# Choosing from crystals that contain niobium on the basis of longitudinal speed of sound

Among 11 crystals that contain niobium, one is sought whose longitudinal speed of sound lies within 0.1 km/s of 6.1 km/s. The longitudinal speed of sound is obtained candidate by candidate from PBEsol calculations in the unnamed code. The following table gives the known mean atomic mass of every candidate.

```
candidate,mean atomic mass (u)
HfNbN2 (P6_3/mmc),74.85
Nb2P3 (P-6m2),55.75
Nb5W2 (I4/mmm),118.89
HfNbC2 (I4_1/amd),73.85
NbW3 (P4/mmm),161.11
NbCo2Mo (Cmmm),76.68
TaNbCN (Pmm2),74.97
NbMo2N3 (I4/mmm),54.47
TiNb2C3 (P-3m1),44.95
Nb3Cu (Cmmm),85.57
NbGaO4 (I-4m2),37.77
```

Among crystals that contain niobium, a higher mean atomic mass has mostly gone with a lower longitudinal speed of sound in earlier results, and the choice is guided by this.

For Nb5W2, the first candidate, the longitudinal speed of sound comes out at 5.0 km/s. The value lies below the target, so Nb3Cu, whose mean atomic mass of 85.57 u is lower, is calculated next, giving 5.2 km/s. With the result below the target, Nb2P3 follows, having a mean atomic mass of 55.75 u, which is lower. Its result is 6.9 km/s. A straight line through the last two results puts the target at a mean atomic mass of about 69.78 u. Of the candidates left, HfNbC2 comes nearest (73.85 u), and it gives 7.3 km/s. Against expectation, the result for HfNbC2 is further off, and the mean atomic mass alone cannot be relied upon. With the result above the target, NbCo2Mo follows, having a mean atomic mass of 76.68 u, which is higher. Its result is 6.1 km/s. This crystal meets the target within the tolerance and is the one sought, found after five runs.